## Finding the pressure at which ZrGeO4 (Cmmm) reaches a given lattice parameter c

The target is a lattice parameter c of 3.0755 Å for ZrGeO4 (Cmmm), within 0.0010 Å, and the setting to find is the pressure. The runs used rigid-ion Morse in LAMMPS. Settings other than 0, 1.5, 3, 4.5 and 6 GPa cannot be run.

I started at 0 GPa, which gives 3.0868 Å.

The value so far is too high. Since pressure usually shortens the lattice parameters, the next run was 3 GPa, which gave 3.0757 Å.

This lies within the tolerance of the target, which ends the search.